# A target maximum zone-centre phonon frequency without LO shift among crystals of space group P4/mmm

Which of 10 crystals of space group P4/mmm has a maximum zone-centre phonon frequency without LO shift of 834 cm⁻¹, within 30 cm⁻¹? The maximum zone-centre phonon frequency without LO shift is calculated with MACE-MPA-0 in MACE for one candidate at a time.

The table below summarises the mean nearest-neighbour distance of the candidates, known from earlier calculations.

| candidate | mean nearest-neighbour distance (Å) |
|---|---|
| KHf2AlO6 | 2.20 |
| Ag3SeS2 | 2.86 |
| CoPt | 2.66 |
| Ti4NiRh5 | 2.62 |
| InSnTe2 | 3.17 |
| NbCo6Mo | 2.55 |
| CaMnPBr | 2.70 |
| LaNbPb2O6 | 2.27 |
| W2MoO9 | 1.93 |
| BaHfGa2O6 | 2.08 |

The choice is guided by earlier results for crystals of space group P4/mmm: in these, a larger mean nearest-neighbour distance mostly comes with a lower maximum zone-centre phonon frequency without LO shift. The search starts with InSnTe2, which gives 81 cm⁻¹. Next, because the value is too low, comes LaNbPb2O6, whose mean nearest-neighbour distance of 2.27 Å is smaller. Its result is 745 cm⁻¹. On a straight line through the two latest results, the target lies near a mean nearest-neighbour distance of 2.15 Å. Among the remaining candidates, KHf2AlO6 (2.20 Å) is closest and yields 818 cm⁻¹. Since this is within the tolerance of the target value, this crystal is the one that was looked for, found after three runs.